### Search over biaxial strain in the (001) plane for a target mean nearest-neighbour distance in Al2CuAgTe4 (P1)

Using VASP with r2SCAN, we locate the biaxial strain in the (001) plane at which Al2CuAgTe4 (P1) reaches a mean nearest-neighbour distance of 2.6020 Å to within 0.0010 Å. The available settings are limited to 0, +1, +2 and +3 %.

The first run, at 0 %, gives 2.5920 Å. So far the result is too low. From physics, stretching a crystal usually moves its atoms apart. This points to +2 %, and the run gives 2.6119 Å. A straight line through the last two runs reaches the target at about +1.0 %. The nearest available setting is +1 %, which gives 2.6017 Å. The result meets the target of 2.6020 Å within the tolerance, so the search stops after three runs.